## Lattice parameter a of YbWSnO6 (P4mm) versus pressure: search for a target value

The lattice parameter a of YbWSnO6 (P4mm) should reach 3.842 Å, within 0.003 Å. The pressure needed for this is found by PBEsol calculations in the unnamed code. Only the settings 0, 3, 6 and 9 GPa are accessible to the calculations.

The first run, at 0 GPa, gives 3.879 Å. The value so far is too high. Since pressure usually shortens the lattice parameters, the next setting is 3 GPa, which gives 3.861 Å. The last two runs, joined by a straight line, point to about 6.2 GPa. The nearest setting, 6 GPa, gives 3.843 Å. The result meets the target of 3.842 Å within tolerance, so the search stops here, after three runs.